**The pressure at which Co (fcc) reaches the wanted mean nearest-neighbour distance**

For Co (fcc), we want a mean nearest-neighbour distance of 2.463 Å (within 0.003 Å) and ask which pressure gives it. Calculations with r2SCAN in VASP 6.6.1 were used to find out. The runs were limited to 0, 5, 10 and 20 GPa, so no other settings were available to us.

The first run, at 0 GPa, gives 2.483 Å. So far the value is too high. We know that pressure usually brings the atoms closer together, so the next step was 10 GPa, which gave 2.448 Å. Following a straight line through the two latest points, the target should be at roughly 5.7 GPa. At 5 GPa, the closest setting available, we get 2.464 Å. That is within the tolerance, so the search stops here.